### Selection by elastic constant C44 among crystals that contain scandium

Which of 8 crystals that contain scandium has an elastic constant C44 of 78.34 GPa, within 5.00 GPa? The elastic constant C44 is calculated with LDA in VASP, one candidate at a time. The table lists the volume per atom of each candidate, as obtained in earlier calculations.

| candidate | volume per atom (Å³) |
|---|---|
| YScGaN3 (P3m1) | 11.33 |
| Sc2VN3 (P-3m1) | 9.84 |
| ScSb (rock salt) | 23.80 |
| ScGaN2 (P3m1) | 12.46 |
| ScInO3 (R3c) | 11.87 |
| ScGaN2 (P4/mmm) | 10.21 |
| ScAlO3 (R32) | 9.82 |
| ScGa2N3 (P3m1) | 12.00 |

Earlier results for crystals that contain scandium show that a larger volume per atom mostly goes with a lower elastic constant C44. This guides the choice among the candidates. For ScGaN2 (P4/mmm), the first candidate, the elastic constant C44 is 158.96 GPa. Too high. Next is ScGa2N3, whose volume per atom is larger at 12.00 Å³, giving 33.70 GPa. The last two results, joined by a straight line, reach the target at a volume per atom of about 11.36 Å³. Of the remaining crystals, YScGaN3 with 11.33 Å³ is closest. It gives 86.18 GPa. The result is too high, so ScInO3 follows, with a larger volume per atom of 11.87 Å³. It yields 75.47 GPa. The value falls inside the tolerance, so the search stops with this crystal.